This search varies the share of C replaced by Si for C (single layer) until its mean nearest-neighbour distance comes within 0.0300 Å of 1.9588 Å. Each run uses PBEsol in GPAW 26.7.0. Runs are possible only at 0, 37.5, 62.5, 87.5 and 100 %.

Starting at 62.5 %, the calculation returns 1.8579 Å. The value lies below the target, and a single point gives no direction. We therefore try 37.5 % and get 1.6023 Å.

The change goes the wrong way. On the other side, at 100 %, the value is 2.2453 Å. The runs at 62.5 % and 100 % enclose the target. Between them lies 87.5 %, which gives 2.0165 Å. No setting reaches 1.9588 Å within the tolerance. 62.5 % and 87.5 % are neighbours, and their results bracket the target, but neither lies within the tolerance. The closest is 87.5 %, with 2.0165 Å. A straight line between the two results reaches 1.9588 Å at about 78 %.

All runs described above appear here in the order of their execution.

```
share replaced (%)  mean nearest-neighbour distance (Å)
62.5                                             1.8579
37.5                                             1.6023
100                                              2.2453
87.5                                             2.0165
```